For HgSbS3 (single layer), we search for the share of S replaced by Se that gives a mean nearest-neighbour distance of 2.4659 Å, within 0.0080 Å, using PBEsol as implemented in VASP. We compute this quantity only at 0, 33.3, 66.7, 83.3 and 100 %.

We start at 100 % and obtain 2.5365 Å. Because the first run sits at an extreme setting and its value exceeds the target, every remaining candidate lies on one side. The next run uses 66.7 % and yields 2.4683 Å. The result meets the tolerance, and no further runs are needed.